Among 9 crystals that contain boron, a crystal with a minimum direct gap of 1.137 eV, within 0.200 eV, was sought. Candidates were calculated one after another with HSE06 in VASP 6.6.1. The structures used here had previously been relaxed with rVV10.

Each candidate's mean atomic mass was available in advance and is shown in the table below.

| candidate | structure | mean atomic mass (u) |
|---|---|---|
| BAs | Fmm2 | 43 |
| AlB2AsN2 | Cm | 25 |
| AlBN2 | P-6m2 | 16 |
| AlB2SbN2 | Cm | 33 |
| BP | P6_3/mmc | 21 |
| AlB3N4 | Amm2 | 14 |
| AlB2PN2 | Cm | 18 |
| BN | P-6m2 | 12 |
| BN | Fmm2 | 12 |

Among crystals that contain boron, earlier results had shown that a higher mean atomic mass was mostly accompanied by a smaller minimum direct gap. I used this to choose the next candidate. The calculation for AlBN2, the first candidate, gave 3.668 eV. As the result lay above the target, AlB2SbN2 was taken next for its higher mean atomic mass of 33 u, and it gave 1.836 eV. The value exceeded the target, and BAs, whose mean atomic mass of 43 u was higher, was calculated next. It gave 1.076 eV. This crystal therefore matched the target of 1.137 eV, and the search was complete after three runs.